Finding the share of Ti replaced by Al that gives TiB2 (P6/mmm) a set bulk modulus

For TiB2 (P6/mmm), the share of Ti replaced by Al that gives a bulk modulus of 186.41 GPa, within 3.00 GPa, is sought with PET-OMAD-S calculations in UPET. Only the settings 0, 33.3, 66.7 and 100 % are available for runs.

The first run, at 0 %, gives 241.92 GPa.
The first run used the extreme setting and gave a value that is too high, so only settings on one side remain. The next is 33.3 %, which gives 228.30 GPa.
Going further in the same direction, to 66.7 %, gives 218.85 GPa.
Right direction, too short a step. The next run, at 100 %, gives 185.13 GPa.
That meets the target of 186.41 GPa within tolerance. The search stops here, after four runs.
Interpolating between runs puts exactly 186.41 GPa at about 98.7 %.